**Ti3O5 (C2/m): the biaxial strain in the (100) plane required for a given mean nearest-neighbour distance**

What biaxial strain in the (100) plane brings the mean nearest-neighbour distance of Ti3O5 (C2/m) to 1.952 Å, within 0.001 Å? This was settled by calculations with PET-OMat-S, using UPET. No runs can be made at settings other than -1, -0.5, 0, +0.5 and +1 %.

The first run, at -1 %, gave 1.941 Å.

So far the value is too low. The next setting, -0.5 %, was picked on the side indicated by the fact that stretching a crystal usually moves its atoms apart, and it gave 1.947 Å.

From a straight line through the last two runs, the target is expected at about -0.08 %. The closest available setting is 0 %, and it gave 1.952 Å.

This agrees with the target of 1.952 Å within the tolerance. In total, three runs were made.